Calculations with PET-MAD-S 1.6 in UPET 0.3.1 are used to find the strain along [0001] under uniaxial stress at which the mean nearest-neighbour distance of LaYAl2O6 (R32) matches 1.9913 Å, with a tolerance of 0.0005 Å. Runs were possible at -2, -1, 0, +1 and +2 % only, and the discussion below is confined to these settings.

Beginning at +1 %, the first run returns 1.9903 Å. At +2 %, the calculation gives 1.9930 Å. This setting was selected because the preceding value was too low and because stretching a crystal usually moves its atoms apart. It follows that none of the available settings satisfies the criterion. The target of 1.9913 Å lies between the values obtained at +1 % and +2 %, two neighbouring settings, but each deviates by more than the tolerance. The smaller deviation belongs to +1 %, at 1.9903 Å. By linear interpolation, the target would be reached at approximately +1.4 %.